### Finding the pressure that gives Ga3InTeSe3 (P3m1) the wanted volume per atom

This section looks for the pressure that brings the volume per atom of Ga3InTeSe3 (P3m1) to 27.0 Å³ within 0.2 Å³. Each run is a MACE-MPA-0+D3(BJ) calculation in MACE. You can pick from 0, 1.5, 3 and 6 GPa, and no other settings are possible for the runs.

Our starting point is 6 GPa, with a result of 23.2 Å³. The result so far is too low. Since pressure lowers the volume per atom, the next run uses 3 GPa, which gives 24.8 Å³. Drawing a straight line through the last two results, the target lies near −1.1 GPa. The nearest available setting, 0 GPa, gives 27.0 Å³. This value is close enough to the target, and we stop after three runs.